Screening crystals that contain ruthenium by density of states near the Fermi level

Target: a density of states near the Fermi level of 1.30 states/eV per atom, within 0.03 states/eV per atom, among 11 crystals that contain ruthenium. Candidates were calculated one by one with PBEsol in GPAW. The mean nearest-neighbour distance of each candidate is already known from earlier calculations:

```
candidate,structure,mean nearest-neighbour distance (Å)
Ta3Ru5W2,P4/mmm,2.7046
FeRuBi2O6,R-3m,2.0573
Hf2VRu,P4/mmm,2.7883
RuSi2,fluorite,2.4414
ScRuP,P-62m,2.5098
LaTi2RuO6,Cm,2.0044
NiRuGe,P6_3/mmc,2.4513
Ta3Ru3P2,Pm,2.4378
TiTaRu2,P4/mmm,2.6599
Ta2FeRu,P4/mmm,2.6578
HfRuPb2O6,I4mm,2.1056
```

Going by earlier results for crystals that contain ruthenium, candidates with a larger mean nearest-neighbour distance should mostly have a higher density of states near the Fermi level, so the choice is made on that basis.

For Ta3Ru3P2, the first candidate, the density of states near the Fermi level is 0.41 states/eV per atom. The value is too low, so the next candidate, Ta3Ru5W2, has a larger mean nearest-neighbour distance (2.7046 Å). It yields 1.01 states/eV per atom. Since the value falls short, we chose Hf2VRu, with a larger mean nearest-neighbour distance of 2.7883 Å, and obtained 1.29 states/eV per atom. So this is the one, and the search is complete after three runs.